**Which biaxial strain in the (010) plane yields the wanted volume per atom for NbSb2 (C2/m)**

The volume per atom of NbSb2 (C2/m) should come to 22.7 Å³, within 0.1 Å³. The biaxial strain in the (010) plane that achieves this is sought with PBE in VASP 6.6.1. At -3.6, -2.4, -1.2 and 0 % a run is possible, and at no other setting.

Starting at -3.6 % yields 22.1 Å³.
The value so far is too low. Since stretching a crystal usually gives it more volume, the next setting is -2.4 %. It gives 22.4 Å³.
The last two results, joined by a straight line, point to about -1.2 %. At -1.2 %, the closest setting, the value is 22.7 Å³.
That is within the tolerance of the target, so the search ends.